# Data for point defects in crystals that contain tungsten: locating a given maximum gap near the Fermi level

A maximum gap near the Fermi level of 1.092 eV, to within 0.030 eV, is sought among 12 point defects in crystals that contain tungsten. Each candidate in turn is calculated with GFN1-xTB in tblite.

For each candidate, the change in volume per atom is already known from previous calculations and is tabulated below.

| candidate | crystal structure | defect | change in volume (%) |
|---|---|---|---|
| WS2 | P6_3/mmc | Cl-doped, +2% biaxial strain in the (0001) plane, cell of 24 atoms | 0.67 |
| W4SeS7 | P3m1 | As-doped, cell of 48 atoms | -1.37 |
| WMoSeS3 | P3m1 | Cl-doped, cell of 36 atoms | 0.76 |
| W3MoS8 | Imm2 | V-doped, cell of 24 atoms | -1.88 |
| W2SeS3 | P-3m1 | 4.17% As | -1.08 |
| WMo3Se2S6 | Cm | Ta-doped, cell of 24 atoms | -1.54 |
| WMoSe3S | Pmn2_1 | 16.7% P | -2.60 |
| W2Se3S | Cm | 8.33% Nb | -1.35 |
| W2Mo2SeS7 | Cm | V-doped, cell of 24 atoms | -1.16 |
| WMoS4 | P-6m2 | 25% V | -2.35 |
| W3SeS5 | Cm | Mo-doped, cell of 27 atoms | 0.20 |
| WSeS | P-6m2 | Cl-doped, cell of 24 atoms | 1.67 |

Among point defects in crystals that contain tungsten, a larger change in volume per atom has mostly gone with a larger maximum gap near the Fermi level in earlier results, and the choice of candidates is guided by this.

The search starts with V-doped W2Mo2SeS7, which gives 0.589 eV. This is too low, so the next candidate has a larger change in volume per atom: Cl-doped WMoSeS3, with 0.76 %. It gives 1.077 eV. Being within the tolerance, this crystal satisfies the search, and no further candidates are examined.